### Which shear strain between [110] and [001] brings the mean nearest-neighbour distance of Ba3ZrTi2O9 (P4/mmm) to its target value

We have been determining, by calculation with rigid-ion Morse in LAMMPS 22 Jul 2025, which shear strain between [110] and [001] gives Ba3ZrTi2O9 (P4/mmm) a mean nearest-neighbour distance of 2.1666 Å to within 0.0004 Å. The set of settings we were able to run comprises 0, +1.5, +3 and +4.5 % and nothing else.

A first run at +4.5 % yielded 2.1633 Å.

After the first run, made at an extreme of the range, came out too low, the direction of the search was fixed, and the following run at +1.5 % produced 2.1692 Å.

Following a straight line through the previous two results, we expected to meet the target at about +2.8 %. The closest available setting, +3 %, gave 2.1664 Å.

This lies within the tolerance, so the search ended here after three runs.